**A crystal with a set effective hole mass, sought among crystals that contain indium**

We look among 12 crystals that contain indium for one with an effective hole mass of 0.58 mₑ, within 0.05 mₑ. The candidates are calculated one after the other with LDA, using FLEUR. The crystal structures had been relaxed beforehand with another method, PBEsol.

The following table shows the band gap of the candidates, as found in earlier calculations.

| candidate | structure | band gap (eV) |
|---|---|---|
| Sc2AlInN4 | Cm | 1.225 |
| ScInN2 | I-42d | 1.865 |
| InBN2 | P3m1 | 0.850 |
| Y2ScInN4 | R3m | 0.755 |
| ZnAlInO4 | R3m | 1.852 |
| ScInN2 | Pmmn | 1.670 |
| InGaZnO4 | R3m | 1.211 |
| Al2InN3 | I-4m2 | 1.768 |
| Y2Al4GaInN8 | C2/m | 0.738 |
| LiInS2 | P3m1 | 0.523 |
| YInN2 | R-3m | 1.109 |
| Sc2AlInN4 | Pmmm | 0.751 |

Since earlier results for crystals that contain indium show the effective hole mass mostly to be larger when the band gap is larger, the candidates are chosen with this in mind.

First, Sc2AlInN4 (Cm) is calculated, giving 0.51 mₑ. That is too low, so the next candidate is a crystal with a larger band gap: ScInN2 (Pmmn), whose band gap is 1.670 eV. It gives 0.57 mₑ. This is the crystal that was sought, so the search stops after two runs.